Out of 16 crystals that contain arsenic, we want the one with an effective electron mass of 0.286 mₑ, within 0.020 mₑ. Calculations use PBE in the unnamed code and treat one candidate at a time.

Before starting, it helps to collect what earlier calculations tell us about the minimum direct gap of each candidate:

\begin{tabular}{lrr}
\hline
candidate & structure & minimum direct gap (eV) \\
\hline
CaLiAs & P-62m & 1.26 \\
AlInAsP & R3m & 1.04 \\
AlIn3As2P2 & Amm2 & 0.40 \\
Al3In2As5 & C2 & 0.81 \\
AlGa4As5 & I-4m2 & 0.45 \\
Al5As3P2 & R3m & 2.03 \\
RbCa2AsSe & I-4m2 & 0.81 \\
Al5Sb2As2P & Cm & 1.17 \\
SnAs2H5CI3 & Amm2 & 1.11 \\
Al2Ga3As4P & R3m & 0.73 \\
Al6SbAs3P2 & Cm & 1.33 \\
Cs6InAs3 & P2\_1/m & 0.57 \\
Al2GaSb2As & Imm2 & 0.44 \\
Na2TaAsO6 & R-3 & 2.50 \\
Ga5AsP4 & Imm2 & 1.22 \\
AlGa5As6 & R3 & 0.39 \\
\hline
\end{tabular}

For crystals that contain arsenic, earlier results suggest a simple rule: a larger minimum direct gap usually means a larger effective electron mass. We let this rule steer the search.

1. The first calculation, for RbCa2AsSe, gives 0.262 mₑ.
2. As the value falls short of the target, the next candidate is chosen with a larger minimum direct gap. This is AlInAsP (1.04 eV), which yields 0.080 mₑ.
3. Here the trend breaks down: AlInAsP ends up further from the target. We keep in mind that the minimum direct gap is only a rough guide and continue. As the value falls short of the target, the next candidate is chosen with a larger minimum direct gap. This is Al5As3P2 (2.03 eV), which yields 0.338 mₑ.
4. The value exceeds the target, so CaLiAs, with a smaller minimum direct gap of 1.26 eV, comes next and gives 0.288 mₑ.

So this is the crystal we were looking for.